# Finding the pressure that gives KLaZr2Se6 (P4/mmm) a target density

At which pressure does the density of KLaZr2Se6 (P4/mmm) reach 5.426 g/cm³, within 0.020 g/cm³? You answer this with PBEsol calculations in the unnamed code. You can run the calculation only at 0, 1.5, 3, 4.5 and 6 GPa.

The search begins at 1.5 GPa, which gives 5.143 g/cm³. The current value is too low. From physics we know that pressure raises the density, so 4.5 GPa is the sensible next choice. It yields 5.345 g/cm³. From a linear estimate, the target lies at about 5.7 GPa. You run the nearest setting, 6 GPa, which gives 5.438 g/cm³. The value is within the tolerance, and the search ends after three runs.